To find the biaxial strain in the (001) plane that brings the density of Cu3Ag (Cu3Au type) to 9.461 g/cm³ (within 0.010 g/cm³), I ran a series of EAM calculations in LAMMPS. The only settings I can do runs at are -2, -1, 0, +1 and +2 %.

At 0 % the first calculation gives 9.338 g/cm³. So far the value is too low. We know that stretching a crystal usually lowers its density, so the next setting I tried was −2 %. It gave 9.460 g/cm³. That is within the tolerance, so I stopped there.